**Finding the biaxial strain in the (0001) plane at which AlIn2N3 (P3m1) reached a chosen mean nearest-neighbour distance**

The task was to find the biaxial strain in the (0001) plane that brought the mean nearest-neighbour distance of AlIn2N3 (P3m1) to 2.0141 Å, within 0.0010 Å. Each run was a PBEsol+D3 calculation done in SIESTA 5.4.2. We could only run calculations at -2, -1, 0, +1 and +2 %, so we limited the search to these settings.

The first run, at +2 %, gave 2.0361 Å.

At this point the value was too high. We knew that stretching a crystal usually moves its atoms apart, so we chose +1 % as the next setting, on the side that this pointed to. It gave 2.0285 Å.

We drew a straight line through the last two results. It crossed the target at about −0.9 %, so we ran the nearest available setting, −1 %, and got 2.0134 Å.

The value lay within the tolerance, and the search was complete after three runs.